We want to find the share of Cl replaced by Br at which MgZnCl4 (C2/m) has a lattice parameter a of 3.774 Å, give or take 0.010 Å. To get there we run PBE+D3(BJ) calculations in VASP 6.6.1. Keep in mind that runs are possible only at 0, 37.5, 75 and 100 %, and at no other setting.

Starting at 37.5 %, we get 3.658 Å. The result is too low, and we need a second point to know which way to move. At 75 % we get 3.741 Å. If we draw a straight line through the last two points, it hits the target near 90 %. So we run at 100 %, the closest available setting, and get 3.777 Å. That is within the tolerance of the target, so the search ends here.

To keep track, this is the full list of runs, in the order they were done.

| share replaced (%) | a (Å) |
|---|---|
| 37.5 | 3.658 |
| 75 | 3.741 |
| 100 | 3.777 |